The aim was to find the strain along [0001] under uniaxial stress at which the mean nearest-neighbour distance of CrSi2 (P6_422) came to 2.45 Å, within 0.01 Å. The runs used r2SCAN in VASP. Only a fixed set of settings was available for the simulations: -2.4, -1.2, 0, +1.2 and +2.4 %.

The first run, at -2.4 %, gave 2.41 Å. The value so far was too low. Since stretching a crystal usually moves its atoms apart, the next run used -1.2 %, which gave 2.43 Å. A straight line through the last two runs reached the target at about 0.0 %. The nearest available setting was 0 %, which gave 2.45 Å. That settled it. The result lay within the tolerance, and three runs had been enough.